A search is made among 12 crystals that contain indium for a minimum optical phonon frequency of 92.61 cm⁻¹, within 4.00 cm⁻¹. One candidate at a time is calculated, with r2SCAN in the unnamed plane-wave code.

The candidates and their bulk modulus, taken from earlier calculations:

| candidate | structure | bulk modulus (GPa) |
|---|---|---|
| GaInO3 | R3c | 186.2 |
| ZnIn2Se4 | I-4 | 35.1 |
| GaInCdO4 | Imma | 159.6 |
| Ga2InAs2N | P3m1 | 76.9 |
| In2CuAu | P-3m1 | 84.7 |
| Sc3InC | Pm-3m | 104.2 |
| Sc2InN3 | Immm | 202.7 |
| In2Cu2Te3S | C2 | 53.8 |
| AlGa3In2N6 | P3m1 | 173.4 |
| Y2Sc3InN6 | C2/m | 188.9 |
| In2AsP | Pm | 62.8 |
| ScInN2 | P-3m1 | 159.6 |

Previous results for crystals that contain indium indicate that a higher bulk modulus mostly comes with a higher minimum optical phonon frequency. Candidates were chosen with this in mind. First candidate: Sc2InN3. Result: 141.07 cm⁻¹. Above target, so the next candidate has a lower bulk modulus: Sc3InC at 104.2 GPa, giving 141.32 cm⁻¹. Contrary to the rule of thumb, the value for Sc3InC lies further from the target. Evidently more than the bulk modulus matters. The search proceeds. Since the last value exceeds the target, a candidate with a lower bulk modulus is chosen. ZnIn2Se4 (35.1 GPa) gives 67.45 cm⁻¹. A straight line through the last two results puts the target at a bulk modulus of about 58.6 GPa. Of those left, In2AsP comes nearest (62.8 GPa) and gives 42.94 cm⁻¹. The result for In2AsP moved away from the target, against the rule of thumb. So the bulk modulus is not all that counts. The search continues. To bring the result up, In2CuAu is calculated next, with a higher bulk modulus of 84.7 GPa. It gives 91.66 cm⁻¹. This crystal is the one sought, and the search ends.